To find the biaxial strain in the (100) plane at which TiNbO4 (Pmn2_1) has a strain normal to the plane of 2.1 % (within 0.2 %), I ran a series of PBEsol calculations with VASP 6.6.1. The choice is restricted to -2.4, -1.2, +1.2 and +2.4 %, since those are the only settings at which runs can be made.

A first calculation at -1.2 % comes out at 1.0 %. At this point the result is too low. We know that a crystal that is stretched in a plane usually gets thinner across it, so the search moves to -2.4 %, and that run gives 2.2 %.

That falls within the tolerance, so no further runs are needed. Between the runs, an interpolation puts the exact value of 2.1 % at roughly -2.30 %.